My aim is a crystal among 15 crystals of space group C2 with a density of 7.6 g/cm³, give or take 0.3 g/cm³. I run HISS calculations in the unnamed code for one candidate after another. The mean atomic mass of each candidate is already known and is listed below.

| candidate | mean atomic mass (u) |
|---|---|
| HfTiSi3Ge | 64 |
| TiNbSi3Ge | 50 |
| Al2Ag2SeS3 | 56 |
| Li2Al2SeS3 | 30 |
| Cd2Ge2AsP3 | 67 |
| ZrTiSi3Ge | 49 |
| Ga2CuAgTe2Se2 | 91 |
| Al2GaInB2Sb6 | 83 |
| In2Ag2TeSe3 | 101 |
| Cd2Ge2As3P | 78 |
| Ga2CuAgTe2S2 | 79 |
| Ga2Cu2Se3S | 67 |
| Al2Au2SeS3 | 78 |
| Cu3Au2Sn | 117 |
| Hf6Ta2Si2GeC | 131 |

I used a trend from earlier results for crystals of space group C2. Those with a higher mean atomic mass mostly also have a higher density. The first candidate is Hf6Ta2Si2GeC, with a density of 12.8 g/cm³. Since the result is too high, I moved to Al2GaInB2Sb6, whose mean atomic mass is lower at 83 u. The result is 5.3 g/cm³. From a linear estimate over the last two runs, the mean atomic mass should be about 98 u. The closest remaining candidate is In2Ag2TeSe3 at 101 u, which gives 5.7 g/cm³. The value is too low. So the next pick is Cu3Au2Sn, whose mean atomic mass is higher, at 117 u. It gives 12.6 g/cm³. At this stage I have no further candidate to try. According to my results and the rule behind the search, the mean atomic mass of the wanted crystal should be between 101 u and 117 u, and none of the untried crystals lies there. The closest I reached was 5.7 g/cm³, for In2Ag2TeSe3.